At which biaxial strain in the (001) plane does the volume per atom of ZrCo2Si2 (I4/mmm) reach 13.45 Å³, within 0.03 Å³? We answer this with PBEsol calculations in VASP. The available settings are -2, -1, 0, +1 and +2 %. Runs at any other setting are not possible.

The first run, at -2 %, gives 12.82 Å³. From physics we know that stretching a crystal usually gives it more volume. The current value is too low, so we move to -1 %. The result is 12.99 Å³.

We draw a straight line through the last two results. It meets the target near +1.7 %. We run at +2 %, the closest setting, and get 13.46 Å³. It is within the tolerance. So three runs were enough to reach the target.